# Finding the share of Tl replaced by Ga that gives Tl2Au (I4/mcm) a chosen volume per atom

We seek the share of Tl replaced by Ga at which Tl2Au (I4/mcm) has a volume per atom of 22.6 Å³, to within 0.4 Å³, and determine it with PBE calculations in GPAW 26.7.0. Calculations are available only at the following settings: 0, 25, 50, 75 and 100 %.

Starting at 75 %, we find 20.7 Å³. Too low, then. To learn which way the value moves, a second run is made at 50 %, yielding 22.4 Å³. The result meets the target of 22.6 Å³ within the tolerance, which ends the search after two runs.